Here we have 10 crystals of space group I4/mmm that contain platinum, and we want the one whose elastic constant C44 is 86.53 GPa, give or take 2.00 GPa. The elastic constant C44 of each candidate gets calculated with EAM in LAMMPS 22 Jul 2025, one after the other.

We can write down the mean nearest-neighbour distance for each candidate, since earlier calculations already give it:

| candidate | mean nearest-neighbour distance (Å) |
|---|---|
| Fe2NiPt | 2.5469 |
| FeCo4Pt3 | 2.5745 |
| Fe4Ni3Pt | 2.5172 |
| Au8Pt | 2.8490 |
| Fe2CoPt | 2.5619 |
| CuPt8 | 2.7070 |
| Cu2AgPt | 2.6365 |
| Ta8Pt | 2.8453 |
| ZrPt8 | 2.7620 |
| Fe12PdPt3 | 2.5654 |

So for crystals of space group I4/mmm that contain platinum, earlier results say the mean nearest-neighbour distance and the elastic constant C44 mostly move in opposite directions. A larger mean nearest-neighbour distance tends to mean a lower elastic constant C44, and we pick on that basis.

Our first calculation is for Ta8Pt, which comes to 81.64 GPa. Below the target. Next is ZrPt8, whose mean nearest-neighbour distance is smaller at 2.7620 Å, giving 40.38 GPa. That didn't go as expected. With ZrPt8 we landed further from the target, so clearly the mean nearest-neighbour distance isn't all that matters. With the result below the target, the next choice is Fe4Ni3Pt, which has a smaller mean nearest-neighbour distance of 2.5172 Å. Its result is 96.19 GPa. A straight line through the last two results puts the target at a mean nearest-neighbour distance of about 2.5596 Å. Of the candidates left, Fe2CoPt is nearest, at 2.5619 Å, and gives 86.24 GPa. So the search is over, since this crystal is the one being looked for.